Selection of crystals that contain lutetium by band gap

The search looked for a band gap of 2.49 eV, within 0.10 eV, among 8 crystals that contain lutetium. Each candidate was calculated in turn in VASP at the PBE level.

For all candidates, the mean atomic mass was known beforehand:

```
candidate	mean atomic mass (u)
LuYS3 (R32)	72
La2LuAlO6 (R3)	58
Lu2Zn4CoPb4 (Pmm2)	136
LuCo3P2 (P6/mmm)	69
LuNbO4 (P2_1)	55
LuPd3 (Cu3Au type)	124
La2LuAlO6 (Cm)	58
LuGaIn2O6 (R3)	57
```

For crystals that contain lutetium, earlier results indicated that the band gap was mostly smaller where the mean atomic mass was higher. This rule guided the search.

The search began with LuNbO4, which gave 2.85 eV.

Too high. The search moved to a higher mean atomic mass and chose La2LuAlO6 (R3), at 58 u, which gave 4.03 eV.

The result for La2LuAlO6 (R3) moved away from the target, against the rule of thumb, so the mean atomic mass was not all that counted. Since the value exceeded the target, the next candidate was LuYS3, with a higher mean atomic mass of 72 u. Its result was 2.45 eV.

This crystal matched the target of 2.49 eV, and the search was ended after three runs.